At which biaxial strain in the (001) plane does the minimum direct gap of Si3Ge3N8 (Pm) come to 2.90 eV, within 0.02 eV? This was determined from PBE calculations in VASP. Within this study, runs can be made at -2.4, -1.2, 0, +1.2 and +2.4 % and at no other setting.

Starting from 0 %, we obtain 3.14 eV. To establish a direction after this too-high value, we calculated at -2.4 %, obtaining 3.26 eV.

That step moved away from the target. Reversing direction to +1.2 % yields 3.03 eV. From a straight line through the two most recent points, the target lies at roughly +3.2 %. At +2.4 %, the closest setting available, we obtain 2.89 eV. Since this result is within the tolerance, no further runs were needed. In total, the search took four runs.